Calculations with LDA in CP2K 2026.2 determine at which biaxial strain in the (10-10) plane the in-plane stress of CdSe (wurtzite) reaches -1.465 GPa, to within 0.100 GPa. Calculations are available only at -2, -1, +1 and +2 %.

At -1 %, the first run yields -0.748 GPa. The value so far is too high. Since more stretching needs more tensile stress, the next run uses -2 %, which gives -1.486 GPa.

This is within the tolerance, so the search ends. Between the runs, interpolation gives about -1.97 % for a value of exactly -1.465 GPa.